**Screening crystals that contain silver for a target formation energy**

We look for a crystal among 11 crystals that contain silver whose formation energy is -1.482 eV/atom, to within 0.060 eV/atom. Each candidate is calculated in turn with revPBE+D3(BJ), using CP2K. To guide the choice, the table below gives the known mean atomic mass of every candidate.

```
candidate             mean atomic mass (u)
ZnAg (CsCl type)                        87
Ba2Ag2CS (P-6m2)                        89
AgTe2Se (I4/mmm)                       111
Rb2InAgBr3Cl3 (Fmm2)                    74
Rb2InAgBr5Cl (I4mm)                     83
AgBiSe2 (R-3m)                         119
Ba2Ag2TeC (P-6m2)                      105
Rb2InAgBr6 (Fm-3m)                      87
Ba2Ag2SeC (P-6m2)                       97
Rb2InAgBrCl5 (I4mm)                     65
AgBiSe2 (P4/mmm)                       119
```

Since earlier results for crystals that contain silver show that a higher mean atomic mass mostly goes with a higher formation energy, the mean atomic mass serves as a guide in this search. Starting with Rb2InAgBr6, we obtain a formation energy of -1.380 eV/atom. This is too high, so a crystal with a lower mean atomic mass is next: Rb2InAgBr3Cl3, whose mean atomic mass is 74 u. It gives -1.451 eV/atom. It matches the target of -1.482 eV/atom within the tolerance, and the search stops after two runs.